To establish the share of Sn replaced by Pt at which the lattice parameter a of SnS2 (CdI2 type) equaled 3.5484 Å to within 0.0060 Å, a series of r2SCAN+D3(BJ)-ATM+SOC calculations was run in the unnamed code. Only the settings 0, 25, 50, 75 and 100 % were available for the calculations.

The starting point was 75 %, with a result of 3.5723 Å. With the value above the target and only one run available, the direction was unknown. A second run at 50 % gave 3.5974 Å. A linear estimate based on the last two runs gave about 99 %, and the next calculation was made at the nearest setting, 100 %. It gave 3.5476 Å. The target of 3.5484 Å was thus met within the tolerance, and no further runs were made.